At which number of layers does the band gap of BN (Fmm2) reach 4.304 eV, within 0.030 eV? Calculations with rev-vdW-DF2 in VASP are used to find out. For this, the options are 1, 2, 3 and 4 layers, with nothing outside that list.

We start at 3 layers, which gives 3.792 eV.

This is too low, and the right direction is not yet known. At 1 layer, the second run gives 4.284 eV. Close enough to 4.304 eV, so no further runs are needed.